Required strain along [001] under uniaxial stress for a given volume per atom of MoSiGe (I4mm)

The question is at which strain along [001] under uniaxial stress the volume per atom of MoSiGe (I4mm) reaches 14.185 Å³, within 0.010 Å³. I answer it with PBEsol calculations in VASP. My runs are limited to -1.5, -0.75, 0, +0.75 and +1.5 %.

Starting point: -0.75 %, with a result of 13.995 Å³.

It is known that stretching a crystal usually gives it more volume. The value I have is too low, so I stepped to +0.75 % on the appropriate side and obtained 14.126 Å³.

A linear estimate from the last two points puts the target near +1.43 %. I ran the closest setting, +1.5 %, and got 14.191 Å³.

That meets the target within tolerance. I ended the search after three runs.